For 15 films that contain tellurium, r2SCAN calculations in the unnamed plane-wave code determine the ionisation energy one crystal at a time until one matches 4.94 eV within 0.04 eV. Before these calculations, we relax all crystal structures with PBEsol. Each candidate already has a band gap from earlier calculations. The table collects these values.

```json
[
  {"candidate": "Mn2TeSe(11-20)", "crystal structure": "R3m", "film": "8.5 Å", "band gap (eV)": 0.38},
  {"candidate": "Ge4Sn2Te3Se3(010)", "crystal structure": "Cm", "film": "18.8 Å", "band gap (eV)": 0.44},
  {"candidate": "GeSn4Te2S3(010)", "crystal structure": "R3m", "film": "4.2 Å", "band gap (eV)": 1.33},
  {"candidate": "Ge2BiSbTe5(010)", "crystal structure": "Cm", "film": "12.1 Å", "band gap (eV)": 0.57},
  {"candidate": "Zn5Te2S3(100)", "crystal structure": "C2", "film": "4.5 Å", "band gap (eV)": 2.50},
  {"candidate": "ZnCd3HgTe5(010)", "crystal structure": "Cm", "film": "9.1 Å", "band gap (eV)": 1.71},
  {"candidate": "Sn2Pb3Te4Se(100)", "crystal structure": "I4mm", "film": "8.9 Å", "band gap (eV)": 0.64},
  {"candidate": "CdTe(10-10)", "crystal structure": "P3_121", "film": "9.1 Å", "band gap (eV)": 0.96},
  {"candidate": "Pt2TeSe2S(010)", "crystal structure": "Cm", "film": "3.8 Å", "band gap (eV)": 0.74},
  {"candidate": "Zn5TeSe2S2(010)", "crystal structure": "Imm2", "film": "4.0 Å", "band gap (eV)": 2.34},
  {"candidate": "ZnBe2CdTe3Se(010)", "crystal structure": "Cm", "film": "10.3 Å", "band gap (eV)": 2.35},
  {"candidate": "PtSnTe4(100)", "crystal structure": "C2/m", "film": "5.5 Å", "band gap (eV)": 0.23},
  {"candidate": "Zn2Cd2TeS3(11-20)", "crystal structure": "P3m1", "film": "10.1 Å", "band gap (eV)": 1.63},
  {"candidate": "ScZn2Te3H(11-20)", "crystal structure": "P-6m2", "film": "7.8 Å", "band gap (eV)": 0.97},
  {"candidate": "ReMoTe2S2(110)", "crystal structure": "Imm2", "film": "10.1 Å", "band gap (eV)": 0.18}
]
```

Among films that contain tellurium, a larger band gap mostly goes with a higher ionisation energy, according to earlier results. The search uses this to pick candidates.

First, we calculate Ge2BiSbTe5(010) and obtain 4.61 eV.

That is too low, so the next candidate has a larger band gap: ScZn2Te3H(11-20), at 0.97 eV. It gives 5.45 eV.

From a straight line through the last two points, the target lies at a band gap near 0.73 eV. The nearest remaining crystal, Pt2TeSe2S(010) at 0.74 eV, returns 4.94 eV.

This crystal meets the target, and the search ends.